# Adjustment of biaxial strain in the (0001) plane to reach the required volume per atom of CaSnBi2O6 (R-3)

Calculations with PBE in VASP were run to find the biaxial strain in the (0001) plane that brought the volume per atom of CaSnBi2O6 (R-3) to 15.26 Å³ within 0.04 Å³. The calculations could be set up at -1.5, -0.75, 0, +0.75 and +1.5 % and at no other settings.

The search started at 0 %, which gave 15.62 Å³.

The last result was too high. The next setting, -1.5 %, was chosen on the side indicated by the fact that stretching a crystal usually gives it more volume. It gave 15.27 Å³.

The result met the target of 15.26 Å³ within the tolerance, so no further runs were made.